**Tuning the volume per atom of Zn2CdSeS2 (P3m1) by varying the biaxial strain in the (0001) plane**

We look for the biaxial strain in the (0001) plane that brings the volume per atom of Zn2CdSeS2 (P3m1) to 21.6 Å³, with a tolerance of 0.1 Å³, using Stillinger-Weber calculations in LAMMPS. Calculations are possible at -2.4, -1.2, 0, +1.2 and +2.4 %, but not at any setting in between.

At 0 %, the first calculation gives 22.2 Å³. The current value is too high, and stretching a crystal usually gives it more volume. This points towards -1.2 %, where the result is 21.9 Å³. A straight line through the last two runs reaches the target at about -2.4 %. The nearest available setting is -2.4 %, which gives 21.6 Å³. That is within the tolerance, so the search finishes after three runs.